At which biaxial strain in the (0001) plane does the minimum direct gap of Ga5In3Se6S2 (P3m1) reach 0.81 eV? A deviation of 0.03 eV is allowed. The runs use r2SCAN+D4 in VASP. A separate method was used for the structures. They were relaxed with r2SCAN+D3(BJ) first. The settings at which a calculation may be performed are restricted to -1, 0, +1 and +2 %.

The first run is at 0 %. It gives 1.22 eV. The value is above the target. The direction is not yet known. A second run at -1 % gives 1.43 eV.

The last two runs give a straight line. That line hits the target at roughly +2.0 %. So the next run is at +2 %. It yields 0.82 eV. The search ends at +2 %. The value there is 0.82 eV, which meets the target.